Target: effective electron mass of 1.109 mₑ, tolerance 0.040 mₑ, among 9 crystals of space group Aem2. Effective electron mass is computed per candidate, using PBE in VASP 6.6.1.

For each candidate, band gap is already known from earlier calculations:

| candidate | band gap (eV) |
|---|---|
| Al2GaBN4 | 3.02 |
| Zn4TeSe2S | 1.11 |
| In2CdTe2Se2 | 0.65 |
| ScAlGaBN4 | 2.81 |
| MgZnCdHgTe4 | 0.61 |
| MgZnCdHgSe4 | 0.62 |
| MgZnCd2Te4 | 1.07 |
| Mg2ZnHgTe3Se | 0.85 |
| YMgScO4 | 3.62 |

Earlier results for crystals of space group Aem2 show that a larger band gap mostly comes with a larger effective electron mass. This guides the choice of candidate.

The first crystal calculated is MgZnCdHgTe4, with an effective electron mass of 0.062 mₑ. The result is below target, so YMgScO4, with a larger band gap of 3.62 eV, is next. It gives 1.125 mₑ. This crystal meets the target within tolerance. The search stops here.